At what biaxial strain in the (10-10) plane does the mean nearest-neighbour distance of MoP (P6_3/mmc) reach 2.4399 Å, to within 0.0050 Å? In this example we answer that question with PET-MAD-S 1.6 calculations in UPET 0.3.1. You cannot pick any setting you like, though. A run can be carried out at -1.5, 0, +1.5 and +3 % only.

We begin at 0 %, which gives 2.4549 Å. At the moment the value is too high. It helps to recall that stretching a crystal usually moves its atoms apart. Following this, we choose −1.5 %, and the result is 2.4313 Å. So no available setting is close enough. The target of 2.4399 Å lies between the results of the neighbouring settings −1.5 % and 0 %, both outside the tolerance. We report −1.5 % as the closest, with 2.4313 Å, and note that a straight line between the two results reaches the target at about −1.0 %.